Locating the strain along [0001] under uniaxial stress at which B3SbAs2 (P3m1) attains a target minimum direct gap

This search seeks the strain along [0001] under uniaxial stress for which B3SbAs2 (P3m1) has a minimum direct gap of 1.42 eV, with a tolerance of 0.01 eV. Each run is a PBE calculation performed in CP2K. Structural relaxation was carried out beforehand with a different method, PBEsol. Within this study, a crystal can be evaluated at -2.4, -1.6, -0.8 and 0 % only.

The initial setting is -0.8 %. This gives 1.51 eV. This is above the target, and a single run does not show in which direction to move. A second run is therefore made at -1.6 %, giving 1.47 eV.

A straight line through the last two results reaches the target at about -2.60 %. The nearest available setting, -2.4 %, gives 1.42 eV. The target of 1.42 eV is thereby met within the tolerance, and the search stops here.

The complete set of runs, arranged in the order in which they were made, is given in the table below.

| strain (%) | minimum direct gap (eV) |
|---|---|
| -0.8 | 1.51 |
| -1.6 | 1.47 |
| -2.4 | 1.42 |